Runs with LDA in CP2K 2026.2 were made to find the pressure at which Al2B2SbN3 (Amm2) had a volume per atom of 13.3 Å³, within 0.1 Å³. Runs were possible only at the following settings: 0, 2, 4, 6 and 8 GPa.

A first calculation was made at 0 GPa. The result was 13.7 Å³.

The current value was too high, and pressure lowers the volume per atom. Accordingly, 4 GPa was chosen as the next setting. Its run gave 13.0 Å³.

The last two runs, joined by a straight line, pointed to about 2.3 GPa. At 2 GPa, the closest available setting, the result was 13.4 Å³.

This value was accepted as within the tolerance, which ended the search.